We have been determining, by calculation with r2SCAN in VASP, which biaxial strain in the (001) plane gives Zr2Hf3O10 (I4/mmm) a mean nearest-neighbour distance of 2.167 Å to within 0.003 Å. Our runs are restricted to -1.5, 0, +1.5 and +3 %, which means any answer must come from among these points.

A first run at 0 % yielded 2.186 Å. The value obtained so far was too high, and since stretching a crystal usually moves its atoms apart, the search moved to −1.5 %, which gave 2.168 Å. That is close enough to the target of 2.167 Å, and no further runs were needed.